The task is to find which of 16 crystals of space group P4/mmm has a bulk modulus of 142 GPa, within 6 GPa. The bulk modulus is calculated one candidate at a time with PET-MAD-S 1.6 in UPET 0.3.1. Here is the volume per atom of each candidate, taken from earlier calculations:

| candidate | volume per atom (Å³) |
|---|---|
| WMoSe6 | 29.286 |
| Cs2LiAsBr6 | 32.380 |
| HgSnTeSe | 27.896 |
| In2Ru | 21.298 |
| K2IBr | 35.740 |
| TaVRu2 | 14.634 |
| Al2PN | 12.346 |
| SrAlS2F | 17.673 |
| AuPd | 16.318 |
| Cs2ScAgCl6 | 29.650 |
| LaYSb2 | 32.637 |
| Sc2PCl3 | 22.865 |
| Sr6GeSN2 | 26.448 |
| Cs2LiInI6 | 42.680 |
| BaHfZn2 | 23.692 |
| Al5RuW2 | 14.786 |

A helpful pattern from earlier work on crystals of space group P4/mmm is that those with a larger volume per atom mostly have a lower bulk modulus. We can use that to decide which candidate to try.

1. Starting with In2Ru, the calculated bulk modulus is 109 GPa.
2. This is less than the target, which points toward a smaller volume per atom. AuPd, with 16.318 Å³, gives 141 GPa.

This crystal is the answer, since its result is within the tolerance of the target.